This section looks for a crystal among 11 crystals that contain oxygen whose volume per atom is 20.1 Å³, give or take 0.5 Å³. Candidates are calculated one by one with PBE in VASP. We already know the mean atomic mass of each candidate, collected in the table below.

\begin{tabular}{lr}
\hline
candidate & mean atomic mass (u) \\
\hline
Ni3O (Fm-3m) & 48.02 \\
PrScO3 (Pnma) & 46.77 \\
ZnCd3O (Pm-3m) & 83.72 \\
Li3ZrO (P-3m1) & 25.61 \\
TaAlO3 (P1) & 51.19 \\
BO3 (Cu3Au type) & 14.70 \\
Cd2SnO3 (P4mm) & 65.25 \\
HfO2 (Pmn2\_1) & 70.16 \\
BaO (rock salt) & 76.66 \\
SiO3 (Im-3m) & 19.02 \\
Mg2ZnO3 (Cmc2\_1) & 27.00 \\
\hline
\end{tabular}

Earlier results for crystals that contain oxygen show that those with a higher mean atomic mass mostly have a larger volume per atom, which helps guide the choice here.

1. Starting with TaAlO3, the calculation gives 11.2 Å³.
2. Since the result is below the target, the next candidate should have a higher mean atomic mass. We pick ZnCd3O (83.72 u), which gives 19.9 Å³.

It therefore matches the target of 20.1 Å³, and the search is complete.